This page records a search for the pressure that brings the lattice parameter a of Si3Ge5 (P3m1) to 3.867 Å (tolerance 0.004 Å), using PBEsol as implemented in SIESTA 5.4.2. Runs can be carried out at 0, 2, 4 and 6 GPa and at no other settings.

Starting at 0 GPa, the calculation returns 3.957 Å. The result up to this point is too high. Given that pressure usually shortens the lattice parameters, the setting 2 GPa is taken next, and it gives 3.925 Å. From a linear estimate based on the last two runs, about 5.6 GPa is expected to give the target. The calculation is therefore run at 6 GPa and returns 3.869 Å. This result is close enough to the target, within the stated tolerance, and the search ends at this point.

The table below lists each run described above, in the sequence in which it was performed.

```
pressure (GPa)	a (Å)
0	3.957
2	3.925
6	3.869
```